# Selecting from crystals of space group P3m1 by maximum zone-centre phonon frequency without LO shift

Aim: among 10 crystals of space group P3m1, find one with a maximum zone-centre phonon frequency without LO shift of 599 cm⁻¹, within 20 cm⁻¹. Candidates are calculated one by one with PBEsol in CP2K.

Known bulk modulus per candidate, taken from previous calculations:

```
candidate  bulk modulus (GPa)
CdGeSbN                  61.6
TaSi2B                  169.1
ZnSiN2                  181.5
AlInSbP                  53.4
Hg4TeSe2S                48.2
LaLuO3                  132.2
AlAgTe2                  55.7
AlWN2                   247.1
MoSiC2                  223.7
LuYO3                   159.7
```

Guide for the search: in crystals of space group P3m1, earlier results pair a higher bulk modulus mostly with a higher maximum zone-centre phonon frequency without LO shift. First run on ZnSiN2: 989 cm⁻¹. Since the value is above the target, CdGeSbN follows, with its lower bulk modulus of 61.6 GPa. It gives 604 cm⁻¹. This crystal meets the target within tolerance, found after two runs. End of search.